Among 8 crystals with the rutile structure, we look for a lattice parameter a of 4.535 Å, give or take 0.010 Å. The candidates are calculated one after another using r2SCAN+D3(BJ)-ATM in the unnamed code. Below, each candidate is listed with its mean atomic mass, which we already know.

| candidate | mean atomic mass (u) |
|---|---|
| HfO2 | 70.2 |
| MgH2 | 8.8 |
| VO2 | 27.6 |
| SnO2 | 50.2 |
| SiO2 | 20.0 |
| GeO2 | 34.9 |
| RuO2 | 44.4 |
| IrO2 | 74.7 |

For crystals with the rutile structure, earlier results suggest a simple guide: a higher mean atomic mass usually comes with a larger lattice parameter a.

First up is SnO2. Its lattice parameter a is 4.750 Å. With the result above the target, the next choice is VO2, which has a lower mean atomic mass of 27.6 u. Its result is 4.531 Å. This is close enough, so the search ends with this crystal after two runs.